The aim is to determine at which biaxial strain in the (0001) plane the mean nearest-neighbour distance of MgCdTeS (P3m1) reaches 2.573 Å, within 0.001 Å. This is addressed with calculations at the PW91 level in SIESTA. Calculations are available only at -3.6, -2.4, -1.2 and 0 %.

At 0 %, the starting point, the calculation gives 2.589 Å. Because stretching a crystal usually moves its atoms apart, a value that is too high points to −2.4 % as the next setting. This run gives 2.573 Å. This satisfies the tolerance. The search therefore ends, having required two runs in total.